We look for the pressure that brings the minimum optical phonon frequency of Sc2InN3 (Immm) to 136.75 cm⁻¹. A deviation of 0.40 cm⁻¹ is allowed. The method is PBE, in SIESTA. The available settings are 0, 2, 4 and 6 GPa, and no others.

Start at 0 GPa. The result is 133.01 cm⁻¹. The first value was too low, and it came from an end setting. Only one direction is open. The next run uses 2 GPa and gives 136.97 cm⁻¹. This is within the tolerance. The search ends. Between the runs, the value would be exactly 136.75 cm⁻¹ at about 1.89 GPa.